The biaxial strain in the (001) plane at which Si5SnC6 (Pm) attains a given in-plane stress

At what biaxial strain in the (001) plane does the in-plane stress of Si5SnC6 (Pm) come to 8.2 GPa, within 0.8 GPa? This is settled by calculations with PBEsol in VASP. No settings other than -1.5, -0.75, +0.75 and +1.5 % were accessible to the calculations.

At +0.75 %, the first run yields 4.1 GPa. It is known that more stretching needs more tensile stress. As the current value is too low, the next run uses +1.5 % and gives 7.7 GPa. The search thus ends after two runs, the target of 8.2 GPa being met within the tolerance.